## Searching crystals that contain scandium for a target density of states near the Fermi level

The search covers 10 crystals that contain scandium, looking for a density of states near the Fermi level of 0.29 states/eV per atom with a tolerance of 0.04 states/eV per atom. Each candidate is calculated separately with LDA in VASP. Earlier calculations give the volume per atom of each candidate, listed in the table below.

| candidate | volume per atom (Å³) |
|---|---|
| ScBN2 (R-3m) | 8.07 |
| Sc2CO (P-6m2) | 13.39 |
| ScBe5 (P6/mmm) | 9.92 |
| ScPd3 (Cu3Au type) | 14.93 |
| ScCd (CsCl type) | 20.38 |
| ScPd2Sn (Heusler) | 16.70 |
| ScIn3 (Cu3Au type) | 21.31 |
| ScTaV2Re2 (Imm2) | 15.43 |
| ScRu (CsCl type) | 15.47 |
| ScZrNi3Ru3 (P-4m2) | 13.32 |

Earlier results for crystals that contain scandium show that those with a larger volume per atom mostly have a higher density of states near the Fermi level, and this guides the choice of candidates.

First, ScRu is calculated, giving a density of states near the Fermi level of 0.86 states/eV per atom. This is too high, so a crystal with a smaller volume per atom is next: ScBN2, with 8.07 Å³. It gives 0.02 states/eV per atom. A linear estimate from the last two results places the target near a volume per atom of 10.45 Å³. The closest remaining candidate is ScBe5 (9.92 Å³), which yields 0.28 states/eV per atom. The search therefore ends here, with this crystal as the one sought.